This example searches 9 films with (11-20) faces that contain lead for a density of states near the Fermi level of 0.528 states/eV per atom, within 0.020 states/eV per atom. Using the unnamed code with PBEsol, we calculate the candidates one by one. The following table shows the mean nearest-neighbour distance of the candidates, as found in earlier calculations.

| candidate | crystal structure | film | mean nearest-neighbour distance (Å) |
|---|---|---|---|
| Ti4HgPbC2(11-20) | P-6m2 | 4.7 Å | 2.2471 |
| GeSnPb3C3(11-20) | P3m1 | 5.9 Å | 2.1162 |
| Th5In2Pb3(11-20) | – | 9 Å, In at the surface | 3.2792 |
| SiSn2Pb(11-20) | R3m | 6.7 Å | 2.7193 |
| ThPb(11-20) | R-3m | 3.5 Å | 3.2309 |
| GePb2C(11-20) | R3m | 6.1 Å | 2.1842 |
| Li4Ag2PbBi(11-20) | R3m | 4.7 Å | 2.7167 |
| CdPbTe2(11-20) | R-3m | 11.2 Å | 2.9362 |
| Th5Ge2Pb3(11-20) | – | 9 Å, Ge at the surface | 3.1482 |

Earlier results for films with (11-20) faces that contain lead show that those with a larger mean nearest-neighbour distance mostly have a higher density of states near the Fermi level, and this guides the choice of candidates.

We begin with Th5Ge2Pb3(11-20). Its density of states near the Fermi level comes out as 0.819 states/eV per atom. This is above the target. A smaller mean nearest-neighbour distance should help. SiSn2Pb(11-20) has a mean nearest-neighbour distance of 2.7193 Å, and its result is 0.530 states/eV per atom. That is close enough to 0.528 states/eV per atom, and the search ends with this crystal.